I wanted the biaxial strain in the (100) plane at which WMo (Pmmm) has a mean nearest-neighbour distance of 2.706 Å, to within 0.002 Å. To find it, I ran EAM in LAMMPS 22 Jul 2025. I have -4.5, -3, -1.5 and 0 % to choose from when setting up runs, and nothing in between.

At -4.5 % the result is 2.695 Å. The result so far is too low. Since stretching a crystal usually moves its atoms apart, I moved to -1.5 %, which gives 2.719 Å. The linear estimate from the last two points is about -3.1 %. I ran the closest available setting, -3 %, and got 2.705 Å. That is within the tolerance, so the search ends here.